Among 11 crystals that contain iron, the aim is a net spin moment per atom of 1.051 μB (tolerance 0.060 μB). Candidates are calculated one by one using PBE in SIESTA. The table lists the density of states near the Fermi level for every candidate, taken from previous calculations.

```
candidate	structure	DOS within 0.2 eV of the Fermi level (states/eV per atom)
GaFe3C	Pm-3m	0.883
MnFeNiPd	Pmmm	0.977
FeNi2Ir	P-3m1	1.258
Ti4CrFe2Ir	R3m	0.595
YHfFe2Co2	Imm2	0.888
LaFeSO2	P4/mmm	0.531
Fe2Pd	P-3m1	1.108
Fe3Pd2	P4/mmm	0.740
FeCo2Ni2	I4/mmm	1.097
Fe2NiPdB2	Fmm2	0.670
Ba2FeMoO6	Fm-3m	0.208
```

For crystals that contain iron, a larger net spin moment per atom has mostly been found together with a higher density of states near the Fermi level, and the selection relies on this.

First, GaFe3C is calculated, yielding 0.765 μB. Too low: the next candidate needs a higher density of states near the Fermi level. MnFeNiPd, at 0.977 states/eV per atom, yields 1.891 μB. The last two results, joined by a straight line, point to a density of states near the Fermi level of roughly 0.907 states/eV per atom. YHfFe2Co2, with 0.888 states/eV per atom, is nearest among those left and returns 0.860 μB. Outcome of the search: no match. The guiding rule and the data so far call for a density of states near the Fermi level between 0.888 states/eV per atom and 0.977 states/eV per atom. No untried candidate lies in this window. Across three runs, the closest value, 0.860 μB, was obtained for YHfFe2Co2.